Which of 14 crystals of space group R3m that contain tin has a transverse speed of sound of 3.40 km/s, within 0.10 km/s? The transverse speed of sound is calculated for one candidate at a time with GFN1-xTB in tblite. The following table gives the mean atomic mass, which is known for all candidates.

\begin{tabular}{lr}
\hline
candidate & mean atomic mass (u) \\
\hline
Si5Ge3Sn2 & 60 \\
TiSi8SnC10 & 26 \\
Si6GeSn & 45 \\
Si9GeSn6 & 65 \\
Si2Ge5Sn3 & 78 \\
Si3Ge6Sn5 & 80 \\
Si6SnC & 37 \\
Si4SnC5 & 29 \\
Si4Ge7Sn3 & 70 \\
Si3Sn & 51 \\
Ge5Sn4Pb & 105 \\
Si3Ge4Sn3 & 73 \\
Ge4Sn & 82 \\
Ge5Sn2C & 77 \\
\hline
\end{tabular}

Among crystals of space group R3m that contain tin, a higher mean atomic mass has mostly gone together with a lower transverse speed of sound in earlier results, and the choice of candidates is guided by this.

Starting with Ge5Sn2C, we obtain a transverse speed of sound of 2.04 km/s. Since the result is too low, the next candidate should have a lower mean atomic mass. We choose Si3Sn, with 51 u, and obtain 3.06 km/s. The last two results define a straight line that reaches the target at a mean atomic mass of about 42 u. The nearest candidate still available is Si6GeSn, with 45 u, and its result is 3.39 km/s. With this result, the crystal sought has been found, after three runs in total.